# Finding the strain along [010] under uniaxial stress that gives TiCoSi (Pnma) the wanted volume per atom

This entry searches for the strain along [010] under uniaxial stress at which the volume per atom of TiCoSi (Pnma) is 12.24 Å³, allowing 0.01 Å³. LDA calculations in SIESTA 5.4.2 supply the values. The setup allows runs at -3, -1.5, 0, +1.5 and +3 %, with no settings in between or beyond these.

Starting at 0 %, the calculation gives 12.37 Å³.

The value so far is too high. Since stretching a crystal usually gives it more volume, the next run moves to -3 %, which gives 12.25 Å³. The target of 12.24 Å³ is now met within the tolerance, so the search ends after two runs.